### Biaxial strain in the (100) plane and the in-plane stress of Ni6Cu2AuSn3 (Immm)

Target: an in-plane stress of -5.409 GPa within 0.500 GPa for Ni6Cu2AuSn3 (Immm). Variable: biaxial strain in the (100) plane. Calculations: PBEsol, VASP 6.6.1. Runs can be made only at -2, -1, +1 and +2 %.

The first run is at -1 % and gives -2.608 GPa.

The value is too high. Given that more stretching needs more tensile stress, the appropriate next setting is -2 %. The run with -2 % gives -5.528 GPa. The result lies within the tolerance around the target -5.409 GPa. The search stops after two runs.